The question is: what strain along [010] under uniaxial stress brings the band gap of ZrSnSe2S2 (C2) to 2.78 eV, to within 0.01 eV? The calculations use PBE0@PBE in GPAW 26.7.0. All structures had first been relaxed with PBE. The properties were then calculated with another method. The available settings are -3, -1.5, 0, +1.5 and +3 %. Values between them cannot be run.

Starting at 0 %, the calculation gives 2.75 eV.
The value is below the target. With only one run we cannot tell which way to move, so we try +3 %. The result is 2.68 eV.
The linear estimate from the last two runs is about -1.3 %. At -1.5 %, the nearest available setting, the result is 2.78 eV.
This meets the target: at -1.5 %, the result is 2.78 eV.